Among 10 silicon-doped crystals that contain nitrogen, which reaches a substitution energy of 2.2 eV to within 0.2 eV? UPET calculations with PET-MAD-S 1.6, one candidate at a time, will tell. Earlier calculations give the following distances to the site's neighbours for the candidates.

```
candidate   crystal structure                                                              defect  mean distance to neighbours (Å)
Ti2CN                  P4/mmm                                          Si-doped, cell of 32 atoms                             2.31
B2PN                     P3m1                                          Si-doped, cell of 36 atoms                             1.93
GaInN2                     Cm                                          Si-doped, cell of 36 atoms                             1.81
AlBN2                    P3m1  Si-doped, −1% biaxial strain in the (0001) plane, cell of 36 atoms                             1.77
Hf2Ti4C3N3                 Cm                                          Si-doped, cell of 24 atoms                             2.34
AlN                  P6_3/mmc                                          Si-doped, cell of 32 atoms                             1.89
GaAlN2                 Pmn2_1                                          Si-doped, cell of 32 atoms                             1.78
In3P2N                   P3m1                                          Si-doped, cell of 24 atoms                             2.56
AlGaIn2N4                 I-4                                          Si-doped, cell of 32 atoms                             1.82
Ga3AsPN                  P3m1                                          Si-doped, cell of 24 atoms                             2.32
```

Guide for the choice: in earlier results for silicon-doped crystals that contain nitrogen, the substitution energy was mostly higher where the distance to the site's neighbours was larger.

Starting with Si-doped AlN, the substitution energy comes out at 1.5 eV. Too low, so next comes a crystal with a larger distance to the site's neighbours: Si-doped B2PN, at 1.93 Å. It gives 2.3 eV. It meets the target 2.2 eV, and the search ends with this crystal.